For TiSiC2 (P3m1), the task is to find the biaxial strain in the (0001) plane at which the volume per atom equals 12.006 Å³ to within 0.020 Å³. The runs below are PBE calculations done in VASP 6.6.1. Keep in mind that the settings are fixed in advance. Only -2.4, -1.2, 0, +1.2 and +2.4 % can be used.

The first run, at −1.2 %, gives 11.655 Å³.

We know that stretching a crystal usually gives it more volume. With the current value too low, this points to 0 % as the next setting, which gives 11.788 Å³.

A linear estimate from the last two runs puts the target near +2.0 %. The nearest setting we can use is +2.4 %. It gives 11.999 Å³.

This is within the tolerance, so the search ends after three runs.

Here is an overview of all the runs, given in the same order as they were made.

```
strain (%)  volume per atom (Å³)
−1.2                      11.655
0                         11.788
2.4                       11.999
```